Screening crystals of space group C2 that contain sulfur for a set value of bulk modulus

The task is to find, among 11 crystals of space group C2 that contain sulfur, one with a bulk modulus of 46 GPa within 1 GPa. The bulk modulus is calculated with Stillinger-Weber in LAMMPS 22 Jul 2025, candidate by candidate. Earlier calculations give the following mean nearest-neighbour distance for the candidates:

| candidate | mean nearest-neighbour distance (Å) |
|---|---|
| Zn4Hg2Te4SeS | 2.550 |
| Hg6TeSe3S2 | 2.587 |
| Zn4Te2SeS | 2.473 |
| Zn6Te2Se3S | 2.455 |
| Hg6TeS5 | 2.559 |
| Zn2Cd4TeS5 | 2.457 |
| Cd2HgTeSeS | 2.616 |
| Cd6TeS5 | 2.550 |
| Zn6TeSe3S2 | 2.415 |
| Cd4Hg2Te4SeS | 2.687 |
| Zn6Te4SeS | 2.496 |

The choice is guided by earlier results for crystals of space group C2 that contain sulfur: there, a larger mean nearest-neighbour distance mostly means a lower bulk modulus. The first candidate is Hg6TeS5, with a bulk modulus of 63 GPa. Above target. The next candidate, Cd4Hg2Te4SeS, has a larger mean nearest-neighbour distance of 2.687 Å and gives 47 GPa. That matches the target of 46 GPa, so this crystal is the one sought. The search ends after two runs.